### A prescribed minimum direct gap for Ba2HfTiO6 (Pmm2) and the biaxial strain in the (001) plane required to reach it

The following question is considered: at which biaxial strain in the (001) plane is a minimum direct gap of 3.049 eV obtained for Ba2HfTiO6 (Pmm2), within 0.008 eV? It is answered by calculations with PBE+U in SIESTA. The structures used here had previously been relaxed with PBEsol. The settings open to calculation are restricted to 0, +0.8, +1.6 and +2.4 %.

At 0 %, the first run yields 3.100 eV. A value that is too high was obtained in the first run, which used the end point of the range of settings. The remaining settings all lie on one side of it, and +1.6 % is taken next. It gives 2.994 eV. If the last two runs are joined by a straight line, the target is reached at about +0.77 %. The nearest setting that can be used is +0.8 %, where the value is 3.045 eV. This value lies within the tolerance of the target, so the search is concluded after three runs.